## Adjusting the biaxial strain in the (100) plane to reach a set minimum direct gap in Ga3As2P (Pmm2)

The aim was to find the biaxial strain in the (100) plane for which Ga3As2P (Pmm2) has a minimum direct gap of 0.45 eV, to a tolerance of 0.03 eV. Calculations were carried out with PBEsol in VASP. Runs are available at 0, +1, +2 and +3 % and at no other settings.

The first run was performed at 0 % and gave 0.81 eV. An extreme setting was used for the first run, and its value exceeded the target. The remaining candidates therefore all lay to one side of it. Moving to +2 % gave 0.44 eV. With this value inside the tolerance, the search was concluded. An interpolation between the runs indicates that 0.45 eV itself would be obtained at roughly +1.95 %.